**Pb5Te3SeS (I4mm): strain along [001] under uniaxial stress required for a given transverse strain**

The aim was to find the strain along [001] under uniaxial stress at which the transverse strain of Pb5Te3SeS (I4mm) reached 0.128 %, within 0.010 %. This was determined by calculations with PET-MAD-S 1.6 in UPET. Calculations could be carried out only at -1.6, -0.8, +0.8 and +1.6 %.

The run at -0.8 % came first and gave 0.068 %. -1.6 % was tried next and gave 0.130 %. It had been chosen because the value was too low and because a crystal that is stretched in one direction usually shrinks across it.

The result lay within the tolerance around the target of 0.128 %, so no further run was made. Interpolation between the runs placed the exact value of 0.128 % at roughly -1.574 %.